Tuning the volume per atom of Nb3VN4 (R-3m) by pressure

I want to know at what pressure the volume per atom of Nb3VN4 (R-3m) comes to 9.77 Å³, within 0.02 Å³, and I determine this from r2SCAN calculations run in VASP. Only the following settings can be run: 0, 4, 8 and 16 GPa.

My first setting was 0 GPa, which gives 10.23 Å³.

It is known that pressure lowers the volume per atom. The value I have is too high, so I stepped to 8 GPa on the appropriate side and obtained 9.99 Å³.

From the last two runs, a linear estimate points to about 15.3 GPa, so I chose 16 GPa as the nearest available setting. It gives 9.78 Å³.

This is close enough to the target of 9.77 Å³, and the search ends after three runs.